# Determination of the pressure that sets the mean nearest-neighbour distance of GaCu6Sb (Pmm2)

The task is to find the pressure at which the mean nearest-neighbour distance of GaCu6Sb (Pmm2) reaches 2.5242 Å, within 0.0040 Å. This is determined by calculations with r2SCAN in VASP 6.6.1. Settings other than 0, 5, 10 and 15 GPa cannot be run.

At 0 GPa, the calculated value is 2.5791 Å. So far the value is too high. It is known that pressure usually brings the atoms closer together. The next setting is therefore 5 GPa, which gives 2.5532 Å. The linear estimate is 10.6 GPa. The next run is therefore at 10 GPa, and it gives 2.5322 Å. The result moved toward the target without reaching it, so the setting is taken further to 15 GPa, giving 2.5134 Å. The search ends without a match. Between the adjacent settings 10 GPa and 15 GPa the result crosses the target of 2.5242 Å, yet both results lie outside the tolerance. Best result: 2.5322 Å, at 10 GPa. Estimated setting for 2.5242 Å by linear interpolation: about 12.1 GPa.